## Finding the pressure at which ScAlBi2O6 (P4/mmm) reaches a target mean nearest-neighbour distance

Using PBE in VASP 6.6.1, we searched for the pressure at which the mean nearest-neighbour distance of ScAlBi2O6 (P4/mmm) equalled 2.067 Å within 0.003 Å. The available settings were 0, 4, 8 and 16 GPa, and no calculations were made between or beyond them.

A first run was made at 0 GPa. It gave 2.082 Å. Given a value that was too high, and given that pressure usually brings the atoms closer together, the search moved to 4 GPa. The calculation returned 2.067 Å. With the result inside the tolerance around the target of 2.067 Å, the search finished after two runs.